For CsCaF3 (cubic perovskite), the density depends on the pressure. The aim is to find the setting that gives 4.63 g/cm³ within a tolerance of 0.02 g/cm³, and LDA calculations in CP2K are used for this. The settings at which a calculation may be performed are restricted to 0, 2, 4 and 6 GPa.

First, the calculation is carried out at 0 GPa. The result is 4.39 g/cm³. It is known that pressure raises the density. With the current value too low, the setting is therefore moved to 4 GPa, and 4.64 g/cm³ is obtained. The result agrees with the target within the tolerance, so the search is stopped after two runs.